Calculations with PBEsol in GPAW were used to find the strain along [100] under uniaxial stress at which Ga3AlAs4 (I-42m) has a band gap of 0.63 eV, within 0.01 eV. Runs can be performed at 0, +1, +2 and +3 %, and at no other setting.

The initial run at 0 % resulted in 0.75 eV.

The search began at an extreme setting. That run gave a value above the target. All remaining candidates therefore lie on one side. The next run, at +1 %, gives 0.69 eV.

The last two runs define a straight line that meets the target at roughly +2.0 %. The nearest setting we could use was +2 %, and it gave 0.64 eV.

This lies within the tolerance of the target value. No further runs are needed.